## Finding the biaxial strain in the (0001) plane at which W4TeSe7 (P3m1) reaches a given volume per atom

The volume per atom of W4TeSe7 (P3m1) depends on the biaxial strain in the (0001) plane. We seek the setting that gives 20.483 Å³, within 0.060 Å³, using calculations with PET-MAD-S 1.6+D3(BJ) in UPET. Runs may be carried out at -3.6, -2.4, -1.2 and 0 %, and at no other settings.

A first calculation at -3.6 % gives a value of 20.139 Å³. As the value found so far is too low and stretching a crystal usually gives it more volume, the search continues with -2.4 %. The result at this setting is 20.515 Å³. The result is within the tolerance, so the target of 20.483 Å³ is met and no further runs are needed.